For KNbO3 (R3m), the biaxial strain in the (11-20) plane is changed until the density is 4.889 g/cm³, within 0.020 g/cm³. All runs are done with PBEsol in the unnamed plane-wave code. Only the values -4.5, -3, -1.5 and 0 % can be sampled in the calculations.

We start at 0 %. The result is 4.654 g/cm³. The value is too low at this point. We moved to -1.5 %, since stretching a crystal usually lowers its density. The new value is 4.742 g/cm³. A straight line through the last two runs reaches the target at about -4.0 %. The nearest available setting is -4.5 %, which gives 4.929 g/cm³. A setting between -4.5 % and -1.5 % is next, since the target lies between their results. At -3 %, the value is 4.836 g/cm³. No setting meets the target. The settings -4.5 % and -3 % are neighbours, and the target of 4.889 g/cm³ lies between their results. Neither result is within the tolerance. The closest is -4.5 %, with 4.929 g/cm³. A straight line between the two results reaches the target at about -3.9 %.